Which of 12 crystals that contain sodium has a minimum direct gap of 2.94 eV, within 0.20 eV? Candidates were calculated one after another with HSE06@PBE in GPAW. The crystal structures used here had previously been relaxed with PBE.

Each candidate's mean atomic mass, known in advance, appears in the table below.

| candidate | mean atomic mass (u) |
|---|---|
| KNaTa2O6 (P4/mmm) | 52 |
| Na2OsO4 (P-62m) | 43 |
| Na5I2Cl3 (C2/m) | 48 |
| NaYC2O6 (C2) | 23 |
| Na4ZrCO6 (C2) | 24 |
| NaLuO2 (I4_1/amd) | 57 |
| NaAuF4 (I4/mcm) | 49 |
| Na2CO3 (C2/m) | 18 |
| Na2Si2O5 (Ccc2) | 20 |
| Cs3Na3Br2O2 (Fmmm) | 66 |
| K5NaSe3 (P-62m) | 51 |
| NaBiSe2 (R-3m) | 97 |

In earlier results for crystals that contain sodium, those with a higher mean atomic mass were mostly found to have a smaller minimum direct gap, and the candidates were selected accordingly.

Starting with NaLuO2, we obtain a minimum direct gap of 5.99 eV. Being too high, the value calls for a higher mean atomic mass. For NaBiSe2, with 97 u, the result is 1.81 eV. Next, Cs3Na3Br2O2 was chosen for its lower mean atomic mass of 66 u, since the previous value was too low. It yields 2.39 eV. With the results in hand and the search rule applied, the wanted crystal is expected to have a mean atomic mass between 57 u and 66 u. Among the candidates not yet tried, none lies in that range, and the search therefore ends here. The closest value was found for Cs3Na3Br2O2, namely 2.39 eV.